For ZnHgSeS (R3m), the question is which biaxial strain in the (0001) plane brings the mean nearest-neighbour distance to 2.425 Å, within 0.003 Å. Runs with PET-MAD-S 1.6+D3(BJ) in UPET 0.3.1 settle it. Only a discrete set of settings can be examined here, namely -3, -1.5, 0, +1.5 and +3 %.

The search starts at +3 %, where the calculation gives 2.468 Å.

The value so far is too high. Since stretching a crystal usually moves its atoms apart, the next setting lies on the side that corrects this, and it is 0 %. It gives 2.444 Å.

The last two runs, joined by a straight line, point to roughly −2.4 %. At −3 %, the nearest available setting, the result is 2.411 Å.

Drawing a straight line through the last two results, we expect the target at about −1.7 %. The closest setting we can use is −1.5 %. It gives 2.427 Å.

The result meets the target of 2.425 Å within the tolerance, which ends the search after four runs.